Target: an electronic permittivity of 5.503, within 0.100, for one of 14 crystals that contain tantalum. Calculations are done one at a time with PBEsol in VASP. Each candidate already has a calculated band gap. These are:

```
candidate  structure  band gap (eV)
Ba2TaBiO6        R-3          2.450
Sr2TaBiO6       Pmm2          1.759
KNaTaNbO6       Pmmm          1.824
LuTaO4          P2/c          3.983
TaBiO4          Cmmm          1.693
Ba2YTaO6       Fm-3m          3.370
TaNbGa2O8         P2          3.219
MgTaNbO6      P4_2nm          2.499
LiTaO2      P6_3/mmc          1.897
Cs3TaO8        I-42m          3.196
Y2TaNbO8          P2          3.551
Rb2TaNbO6     P4/mmm          1.504
MgTaNbO6     P-42_1m          2.426
ScTaSi2O8      I-4m2          3.656
```

Among crystals that contain tantalum, a larger band gap mostly goes with a lower electronic permittivity, according to earlier results. The choice follows this.

Beginning with KNaTaNbO6 gives 5.846. The result is above target. Next comes LiTaO2, whose band gap is larger at 1.897 eV, and it gives 7.718. The rule of thumb fails for LiTaO2: its result lies further off. The band gap is only a rough guide. Since the value is too high, a crystal with a larger band gap is chosen next. This is Y2TaNbO8, with 3.551 eV, and it gives 4.857. By a straight-line estimate the target lies at a band gap of about 3.178 eV. Next is Cs3TaO8 (3.196 eV), the closest left: 2.982. Contrary to the guide, Cs3TaO8 gives a result further from the target. The search goes on with the band gap as a rough pointer only. To bring the value up, MgTaNbO6 (P-42_1m) is chosen (band gap 2.426 eV, smaller). Result: 5.561. This crystal fits the target, and the search ends after five runs.